### Choosing the strain along [0001] under uniaxial stress that gives InAlN2 (P3m1) a wanted density

This search concerns InAlN2 (P3m1) and its density. The target is 5.501 g/cm³, with a tolerance of 0.004 g/cm³. The setting to vary is the strain along [0001] under uniaxial stress, and the runs use PBEsol in VASP. Calculations are available only at -1.5, -0.75, 0, +0.75 and +1.5 %.

We begin with a run at +0.75 %. This gives 5.443 g/cm³.

The current value is too low. From physics, stretching a crystal usually lowers its density. The search therefore moves to -0.75 %. This run gives 5.483 g/cm³.

A linear estimate from the last two runs puts the target near -1.43 %. The closest setting that can be used is -1.5 %. The run there gives 5.503 g/cm³.

That meets the target of 5.501 g/cm³. No further runs are needed.